# The formation energy of crystals that contain tantalum and the choice of a crystal

The search covers 13 crystals that contain tantalum, with a formation energy of -0.87 eV/atom, within 0.08 eV/atom, as the aim. One candidate at a time is calculated with PBEsol in GPAW.

For each candidate the volume per atom is known from earlier calculations and appears in the following table.

| candidate | structure | volume per atom (Å³) |
|---|---|---|
| LiTa2AgS6 | Cmmm | 19.418 |
| TaN | rock salt | 10.495 |
| Ta2AsP | Cm | 16.290 |
| ScTaGe2S6 | Fm-3m | 22.004 |
| ScTaSn2O6 | P4/mmm | 13.124 |
| Zr2HfTaSi4 | Pmm2 | 16.998 |
| TaSi2 | Cmcm | 14.799 |
| TaPb2BiO6 | P4/mmm | 14.968 |
| TaFeSb | half-Heusler | 17.022 |
| Ta2NbMoP4 | P3m1 | 15.184 |
| Ta4AsP3 | C2 | 15.891 |
| TaV | R-3m | 16.041 |
| Ba2ScTaO6 | P4/mmm | 13.866 |

In crystals that contain tantalum, as earlier results show, the formation energy mostly rises with the volume per atom, being higher where the volume per atom is larger, and the choice follows this.

The first candidate is Zr2HfTaSi4, with a formation energy of -0.52 eV/atom. Too high. Moving to a smaller volume per atom, the next candidate is Ta4AsP3 (15.891 Å³), which gives -0.91 eV/atom. The result meets the target of -0.87 eV/atom within the tolerance, so this is the crystal sought.